A bulk modulus of 80.4 GPa, within 2.0 GPa, was sought among 11 crystals of four elements by calculating one candidate at a time with PET-MAD-S 1.6+D3(BJ) in UPET 0.3.1.

The mean nearest-neighbour distance of each candidate, as known from earlier calculations, is listed in the following table.

```
candidate,mean nearest-neighbour distance (Å)
W2Mo2Te5S3 (Pm),2.5324
ZnCd3Br2Cl6 (P3m1),2.6240
Ga3In2As4P (R3m),2.4502
W3MoTe4Se4 (Pmm2),2.5843
ZnCdGeS4 (Imma),2.4172
ScBiTeSe2 (R3m),2.8235
ZrTiPt2Si2 (Pmn2_1),2.5098
Ga3In3Sb2N4 (Cm),2.1258
GeSnSeS3 (P3m1),2.5213
K4AgAuP2 (C2/m),2.8546
ScBiTe2Se (R3m),2.8964
```

Earlier results for crystals of four elements show that those with a larger mean nearest-neighbour distance mostly have a lower bulk modulus. This relation was used to guide the choice of candidates.

A value of 63.2 GPa was obtained for the first candidate, Ga3In2As4P.

Too low a result led to the choice of a crystal with a smaller mean nearest-neighbour distance, namely ZnCdGeS4 (2.4172 Å), which yielded 80.5 GPa.

Since the result corresponds to the target of 80.4 GPa, this crystal was taken as the one sought.